Which of 10 crystals that contain tin has a formation energy of −0.394 eV/atom, to within 0.090 eV/atom? To answer this, the formation energy is calculated with PBE in VASP for one candidate at a time. The table below lists the mean nearest-neighbour distance of each candidate, taken from earlier calculations.

<table>
<tr><th>candidate</th><th>structure</th><th>mean nearest-neighbour distance (Å)</th></tr>
<tr><td>SnPb4Se5</td><td>R-3m</td><td>3.0861</td></tr>
<tr><td>Ge3Sn4C</td><td>P-43m</td><td>2.4502</td></tr>
<tr><td>Fe3Cu3Sn2</td><td>P-6m2</td><td>2.5811</td></tr>
<tr><td>HfGeSn2As4</td><td>Cm</td><td>2.5374</td></tr>
<tr><td>Mg5SnO6</td><td>C2/m</td><td>2.1335</td></tr>
<tr><td>LaAlSnPbO6</td><td>F-43m</td><td>2.1058</td></tr>
<tr><td>Zn3SnO4</td><td>P3m1</td><td>2.0387</td></tr>
<tr><td>Cd2SnTeSe2</td><td>P3m1</td><td>2.9382</td></tr>
<tr><td>ZrHfSiSnO8</td><td>Pmm2</td><td>1.8539</td></tr>
<tr><td>Zn4Ni5Sn</td><td>P4/mmm</td><td>2.5433</td></tr>
</table>

For crystals that contain tin, earlier results suggest that a larger mean nearest-neighbour distance usually accompanies a higher formation energy, and the candidates are chosen with this in mind.

The first candidate is LaAlSnPbO6, for which the formation energy comes out as −2.276 eV/atom.

To raise the result, the search moves to a larger mean nearest-neighbour distance, selecting Cd2SnTeSe2 (2.9382 Å). The value obtained is −0.400 eV/atom.

The result matches the target of −0.394 eV/atom, so this crystal is the one sought.